Which of the 13 crystals of space group P4/mmm that contain nitrogen has a transverse speed of sound of 3.76 km/s, to within 0.10 km/s? The transverse speed of sound is calculated for one candidate at a time with PET-OMAD-S in UPET.

The candidates and their mean nearest-neighbour distance, as found in earlier calculations, are as follows.

| candidate | mean nearest-neighbour distance (Å) |
|---|---|
| ZrMoCN | 2.2040 |
| Sc2AlBN4 | 1.9425 |
| ScInN2 | 2.2766 |
| ZrInN2 | 2.2944 |
| Sc2AlGaN4 | 2.1369 |
| ZrNbCN | 2.2365 |
| YSc2AlN4 | 2.0934 |
| ZrMoN2 | 2.2038 |
| GaAlN2 | 2.0703 |
| Sr2CaBiN | 2.7185 |
| ZrHf3N4 | 2.2336 |
| BaCa2BiN | 2.7274 |
| ZrSiN2 | 2.2191 |

Earlier results for crystals of space group P4/mmm that contain nitrogen show that those with a larger mean nearest-neighbour distance mostly have a lower transverse speed of sound, and this guides the choice of the next candidate.

The calculation for ZrInN2, the first candidate, yields a transverse speed of sound of 3.40 km/s. The last result is short of the target, so the search moves to ZrSiN2, which has a smaller mean nearest-neighbour distance (2.2191 Å). It returns 3.79 km/s. This is the crystal the search was looking for, so it ends here.